# The elastic constant C12 of crystals that contain mercury and the choice of a candidate

Among 14 crystals that contain mercury, one with an elastic constant C12 of 20.7 GPa to within 1.0 GPa is sought. Each candidate in turn is calculated with PBEsol in GPAW 26.7.0.

The mean nearest-neighbour distance of every candidate is known from previous calculations and is collected in the following table.

```
candidate     structure  mean nearest-neighbour distance (Å)
Zn2HgTeSe2         P3m1                               2.4941
ZnHgS2           P6_3mc                               2.3781
Li3Hg             Fm-3m                               2.8104
Hg6TeS5            P31m                               2.5728
Hg2Pd            P4/mmm                               2.7751
Mg3Hg        Cu3Au type                               3.0810
Hg3TeS2           I-4m2                               2.6113
ZnHg2Te2S          P3m1                               2.5713
HgCdTe2           P-4m2                               2.8074
KGaHg2            F-43m                               3.1766
BaHg          CsCl type                               3.5578
HgTe             P3_221                               2.7438
HgCdSe2           P-4m2                               2.6393
HgSe        zinc blende                               2.6617
```

The choice of candidates rests on earlier results for crystals that contain mercury: in these, a larger mean nearest-neighbour distance usually comes with a lower elastic constant C12. The first candidate is ZnHgS2, whose elastic constant C12 comes out as 50.7 GPa. Too high a result calls for a larger mean nearest-neighbour distance. The choice falls on Mg3Hg, whose mean nearest-neighbour distance is 3.0810 Å, and it gives 38.5 GPa. The result is too high. The next candidate therefore has a larger mean nearest-neighbour distance: BaHg, at 3.5578 Å, which gives 20.4 GPa. This crystal meets the target, and the search ends after three runs.